The aim is to locate the share of As replaced by P for which the lattice parameter a of CaAgAs (P-62m) comes to 7.170 Å within 0.010 Å, using MACE-MPA-0+D3(BJ) in MACE. Keep in mind that the available settings are limited to 0, 33.3, 66.7 and 100 %.

At 66.7 %, the first result is 7.034 Å. The result lies below the target, and a second run at 33.3 % is needed to see which way the value moves. It comes out at 7.095 Å. The change was in the right direction, though not enough of it, so the next run continues to 0 %. The result is 7.164 Å. The result is within the tolerance, which ends the search after three runs.